The aim is to find the pressure that brings the minimum direct gap of HfO2 (fluorite) to 4.311 eV, within 0.004 eV. Each run is an r2SCAN calculation in GPAW 26.7.0. For reference, the available settings are 0, 3, 6 and 9 GPa, and no others.

We begin at 6 GPa, which gives 4.372 eV. With the value too high and only one point so far, we add a run at 3 GPa, which gives 4.342 eV. A linear estimate from the last two runs puts the target near -0.1 GPa. The closest setting that can be used is 0 GPa, and it gives 4.311 eV. With this, the target of 4.311 eV is reached within the tolerance, and no further runs are needed.

The following table gathers these runs in the sequence in which they were performed.

```
pressure (GPa)  minimum direct gap (eV)
6                                 4.372
3                                 4.342
0                                 4.311
```